Elastic constant C33 of crystals that contain aluminium: locating a target value

Task: find, among 12 crystals that contain aluminium, a crystal whose elastic constant C33 is 114 GPa (tolerance 10 GPa). Method: r2SCAN, program: VASP, one candidate per run. The table gives the mean nearest-neighbour distance of the candidates, taken from earlier calculations.

<table>
<tr><th>candidate</th><th>structure</th><th>mean nearest-neighbour distance (Å)</th></tr>
<tr><td>Al3As2P</td><td>P3m1</td><td>2.412</td></tr>
<tr><td>Al2GaP3</td><td>I-4m2</td><td>2.366</td></tr>
<tr><td>AlTlSb2</td><td>P-4m2</td><td>2.743</td></tr>
<tr><td>AlIn3N4</td><td>P3m1</td><td>2.052</td></tr>
<tr><td>AlSb</td><td>wurtzite</td><td>2.675</td></tr>
<tr><td>AlGaInSb3</td><td>P3m1</td><td>2.691</td></tr>
<tr><td>AlF3</td><td>R-3c</td><td>1.801</td></tr>
<tr><td>AlGa2P3</td><td>I-4m2</td><td>2.362</td></tr>
<tr><td>Hf3AlC2</td><td>P6_3/mmc</td><td>2.377</td></tr>
<tr><td>AlTlAsP</td><td>P3m1</td><td>2.494</td></tr>
<tr><td>AlAgTe2</td><td>I-42d</td><td>2.675</td></tr>
<tr><td>InAlN2</td><td>P3m1</td><td>1.951</td></tr>
</table>

For crystals that contain aluminium, earlier results indicate that the elastic constant C33 is mostly lower where the mean nearest-neighbour distance is larger. The choice of candidates follows this trend.

1. For AlGa2P3, the first candidate, the calculated elastic constant C33 is 140 GPa.
2. The last result is too high, so the next candidate has a larger mean nearest-neighbour distance: Al3As2P, with 2.412 Å. It gives 163 GPa.
3. Against expectation, Al3As2P moved the result away from the target. The mean nearest-neighbour distance alone does not determine the outcome. The search goes on. Since the value exceeds the target, we move to a larger mean nearest-neighbour distance and take AlSb, whose mean nearest-neighbour distance is 2.675 Å. The result is 119 GPa.

This crystal meets the target 114 GPa within the tolerance, so it is the one sought. The search ends after three runs.